The target is a mean nearest-neighbour distance of 2.724 Å ± 0.002 Å for Mo (bcc). The pressure is varied, and each setting is evaluated with CHGNet 0.3.0 in the chgnet package. The runs are restricted to the settings 0, 3, 6, 9 and 12 GPa.

An initial calculation at 0 GPa resulted in 2.744 Å. It is known that pressure usually brings the atoms closer together. Because the current value is too high, 3 GPa was chosen next, and it yielded 2.735 Å. A linear estimate from the last two results places the target near 6.7 GPa. The closest available setting is 6 GPa, which gave 2.725 Å. With this result inside the tolerance, the search was concluded after three runs.

For reference, the runs described above are tabulated below in order of execution.

| pressure (GPa) | mean nearest-neighbour distance (Å) |
|---|---|
| 0 | 2.744 |
| 3 | 2.735 |
| 6 | 2.725 |